This problem asks for the strain along [1-100] under uniaxial stress that brings the density of ReWSe2S2 (P-6m2) to 8.98 g/cm³, within 0.01 g/cm³. Each run is a PBE+D3(BJ) calculation in GPAW 26.7.0. Calculations can be carried out only at the following settings: -2, -1, 0, +1 and +2 %.

The initial calculation at 0 % yields 9.05 g/cm³.

With the value too high, the choice of the next setting follows from physics: stretching a crystal usually lowers its density. The run at +1 % gives 9.00 g/cm³.

Since the last step went the right way but fell short, the next run is at +2 %. It yields 8.95 g/cm³.

The search ends without a setting that reaches 8.98 g/cm³ within the tolerance. Between the neighbouring settings +1 % and +2 % the target is crossed, but neither result is close enough. Of the two, +1 % comes closest with 9.00 g/cm³. Interpolating linearly gives about +1.4 %.